At which biaxial strain in the (0001) plane does the band gap of Al3GaO6 (R3) reach 6.110 eV, to within 0.030 eV? Calculations with HSE06@PBE in GPAW 26.7.0 answer the question. Before these calculations, the crystal structures were relaxed with PBE. The available runs cover 0, +0.8, +1.6 and +2.4 % and nothing in between.

Starting from +1.6 %, the calculation gives 5.892 eV.
The value is below the target. One point gives no direction, so we try +2.4 % next and get 5.678 eV.
Treating the change between the last two runs as linear, we expect the target near +0.79 %. The run at +0.8 %, the nearest available, gives 6.091 eV.
With the target reached within the tolerance, no further runs are needed. In total the search took three runs.

All of the runs discussed above are gathered here in the order they were performed.

| strain (%) | band gap (eV) |
|---|---|
| 1.6 | 5.892 |
| 2.4 | 5.678 |
| 0.8 | 6.091 |